**Search over strain along [100] under uniaxial stress for a target density of VMnP2 (Pmn2_1)**

Calculations with PBEsol in GPAW are used to find the strain along [100] under uniaxial stress at which the density of VMnP2 (Pmn2_1) comes to 5.759 g/cm³, within 0.005 g/cm³. Calculations can be carried out only at the following settings: -3, -2, -1 and 0 %.

A first run was made at −3 %, giving 5.832 g/cm³. The result so far is too high. Given that stretching a crystal usually lowers its density, the appropriate next setting is −1 %, and the value obtained with it is 5.774 g/cm³. The direction of the last step was correct, but it did not go far enough. At 0 %, further on, 5.747 g/cm³ was obtained. Neither −1 % nor 0 % gives a result within the tolerance, although the target of 5.759 g/cm³ lies between their results and no setting exists between them. The setting 0 % comes closest, with 5.747 g/cm³. A linear estimate puts the target at about −0.4 %.